**Search among crystals of space group R-3m that contain sulfur for a given lattice parameter a**

Which of 15 crystals of space group R-3m that contain sulfur has a lattice parameter a of 4.065 Å within 0.020 Å is determined by PBEsol calculations in CP2K, one candidate at a time.

Known values of the mean atomic mass for the candidates:

| candidate | mean atomic mass (u) |
|---|---|
| NaTiS2 | 34 |
| YTlS2 | 89 |
| Pb2TeS | 144 |
| CsLuS2 | 93 |
| CaSnS2 | 56 |
| LiYS2 | 40 |
| BaCaS2 | 60 |
| Pb2SeS | 131 |
| CaPbS2 | 78 |
| Ge2SeS | 64 |
| RbYS2 | 60 |
| HgSbS2 | 97 |
| NaBiS2 | 74 |
| PbSnS2 | 98 |
| Sn2SeS | 87 |

For crystals of space group R-3m that contain sulfur, earlier results show mean atomic masses and lattice parameters a rising together in most cases, and the choice of candidates follows this. We start with Ge2SeS, which gives 3.894 Å. Since the value falls short of the target, Sn2SeS follows, with a higher mean atomic mass (87 u) and a result of 4.191 Å. A linear estimate from the last two results gives a mean atomic mass of about 77 u. The closest remaining candidate, CaPbS2 at 78 u, yields 4.097 Å. The last two results, joined by a straight line, point to a mean atomic mass of about 75 u. The nearest candidate left is NaBiS2 (74 u), which gives 4.052 Å. This is within tolerance of the target, 4.065 Å, so this crystal is the one sought. The search took four runs.